The band gap of AlInBN3 (P2_1) was to be brought to 3.44 eV, within 0.01 eV, by choice of the strain along [010] under uniaxial stress. The runs used HSE06@PBE in GPAW. The structures used here came from an earlier relaxation with PBEsol. No runs were possible between or beyond the listed settings, which were -3.6, -2.4, -1.2 and 0 %.

At -2.4 %, the first run gave 3.49 eV. The value was too high. With only one run, the direction was unknown, so a second run followed at 0 %, giving 3.58 eV. A straight line through the last two runs reached the target at about -3.7 %. The nearest setting available, -3.6 %, gave 3.44 eV. With this the target was reached within the tolerance. The search took three runs in total.